We search 13 crystals of space group P2_13 for a density of 7.862 g/cm³ within 0.200 g/cm³. The density of each candidate is calculated separately with SevenNet-l3i5 in SevenNet. The table gives the known mean atomic mass for every candidate.

| candidate | mean atomic mass (u) |
|---|---|
| MgPt | 110 |
| BeAu | 103 |
| CoGe | 66 |
| RuSi | 65 |
| Fe3NiSi | 51 |
| RhPSe | 71 |
| RuGe | 87 |
| ZrSeS | 67 |
| NiAsSe | 71 |
| AlCo | 43 |
| CoSbS | 71 |
| NiSi | 43 |
| MnGe | 64 |

For crystals of space group P2_13, earlier results link the mean atomic mass to the density. Those with a higher mean atomic mass mostly have a higher density. The search makes use of this trend.

The search starts with Fe3NiSi, which gives 7.430 g/cm³. The result is below the target. A higher mean atomic mass is chosen next: MnGe, with 64 u, which gives 7.869 g/cm³. This crystal meets the target within the tolerance. The search is complete.